At which strain along [11-20] under uniaxial stress does the band gap of Al2GaInO6 (R3) come to 2.80 eV, within 0.01 eV? Calculations with optB88-vdW, run in CP2K 2026.2, are used to answer this. The crystal structures had been relaxed with a different method, PBE, before these calculations. The available settings are limited to -3, -1.5, 0, +1.5 and +3 %.

The search begins at 0 %, which gives 2.88 eV. This is too high. With one run, the direction is not yet known, so a second run is made at +3 %, giving 2.71 eV. A straight line through the last two runs reaches the target at about +1.4 %. The nearest available setting, +1.5 %, gives 2.80 eV. This is within the tolerance of the target, and the search ends.